We look for a density of 5.656 g/cm³, within 0.100 g/cm³, among 12 crystals that contain germanium, calculating one candidate at a time with vdW-DF-cx in VASP 6.6.1. Each candidate's mean atomic mass is already available:

```
candidate                  mean atomic mass (u)
GeSb2Te3S (R3m)                           104.4
SiGe (wurtzite)                            50.4
Ge5Sn3 (P3m1)                              89.9
HfGeO3 (cubic perovskite)                  59.8
Si5Ge6Pb (Cm)                              65.3
GeSiC2 (P-4m2)                             31.2
Si5Ge6Sn (Cm)                              57.9
Si7Ge (Amm2)                               33.7
ZrGeO3 (cubic perovskite)                  42.4
Mg6SiGeSn (Imm2)                           40.6
Ge2As2Te5 (P-3m1)                         103.7
Si3Ge5Sn2 (Imm2)                           68.5
```

Earlier results for crystals that contain germanium show that those with a higher mean atomic mass mostly have a higher density. We use this to guide the choice. Starting with SiGe, we get a density of 3.851 g/cm³. This lies below the target. A crystal with a higher mean atomic mass comes next, namely Ge5Sn3 (89.9 u), and the result is 5.381 g/cm³. A linear estimate from the last two results points to a mean atomic mass near 97.0 u. The closest remaining candidate is Ge2As2Te5, at 103.7 u, which gives 6.369 g/cm³. The search ends here without a match. From the results so far and the search rule, the crystal we want should have a mean atomic mass between 89.9 u and 103.7 u, but none of the untried candidates falls in that range. The closest result was that of Ge5Sn3, at 5.381 g/cm³.